The search is for a crystal among 11 films with (001) faces whose electron affinity is 3.28 eV within 0.20 eV. Calculations with r2SCAN in VASP 6.6.1 are done for one candidate at a time. Geometries were taken from a previous relaxation with PBE. For each candidate, band gap is already known from earlier calculations and is listed here:

```
candidate      crystal structure                     film  band gap (eV)
SnO2(001)                   Pbcn                    7.9 Å           0.97
GeO2(001)                   Pa-3                    4.8 Å           1.55
VO2(001)                P4_2/mnm                    4.3 Å           0.22
Ge(001)                 P4_32_12          5.4 Å, H-capped           2.06
RbBH4(001)                 F-43m                    7.0 Å           6.36
Sr3Mn2O5(001)                  –  13 Å, Mn at the surface           1.06
MgH2(001)                 rutile                    9.0 Å           4.01
RuP4(001)                    P-1                   11.7 Å           0.43
SiO2(001)               P4_32_12                    8.8 Å           4.15
KSbS2(001)                  C2/c                   14.8 Å           1.64
LuN(001)               rock salt                   14.3 Å           0.62
```

Among films with (001) faces, electron affinity mostly falls as band gap rises according to earlier results. This trend was used to pick the next candidate.

The first candidate is RbBH4(001), for which an electron affinity of 0.52 eV is obtained. The value is too low. A candidate with a smaller band gap, MgH2(001) at 4.01 eV, was calculated next and yields 1.75 eV. From a straight line through the two most recent results, a band gap of about 1.09 eV is expected to meet the target. Sr3Mn2O5(001), with 1.06 eV, is nearest among those left and yields 4.22 eV. A straight line through the last two results puts the target at a band gap of about 2.18 eV. Of the remaining candidates, Ge(001) comes nearest (2.06 eV), and it gives 3.34 eV. With the target of 3.28 eV matched within tolerance, the search ends at this crystal after four runs.